Using VASP with rev-vdW-DF2, candidates from 9 crystals of space group P-6m2 are calculated one by one until the mean nearest-neighbour distance matches 2.505 Å within 0.030 Å.

Known in advance is the mean atomic mass of each candidate, as listed here:

| candidate | mean atomic mass (u) |
|---|---|
| Si2GeC | 35 |
| CrMoTe4 | 110 |
| WMoS4 | 68 |
| RuAsBr | 85 |
| AlB3P2N2 | 19 |
| InB2N3 | 30 |
| VReSe4 | 92 |
| FeBN2 | 24 |
| W2P3 | 92 |

Among crystals of space group P-6m2, earlier results show that a higher mean atomic mass mostly goes with a larger mean nearest-neighbour distance. We use this to choose the next candidate. First, FeBN2 is calculated, giving 1.630 Å. With the value below the target, VReSe4 is chosen for its higher mean atomic mass of 92 u. It yields 2.508 Å. This crystal matches the target of 2.505 Å within the tolerance, so it is the one we were looking for.